This search determines the number of layers that brings the band gap of CdCl2 (R-3m) to 4.85 eV, within 0.02 eV. Calculations use HSE06@PBE and are performed in GPAW. The geometries are those obtained from an earlier relaxation with PBE+D3(BJ). Runs are available only at the following settings: 1, 2, 3 and 4 layers.

The first run is made at 1 layer and gives 5.24 eV. First run: boundary setting, value too high. Consequently only one direction is open. The next run, with 3 layers, returns 4.93 eV. The last step went in the right direction but not far enough. The next run is at 4 layers, further on, and gives 4.86 eV. The search is terminated: the tolerance is satisfied after three runs.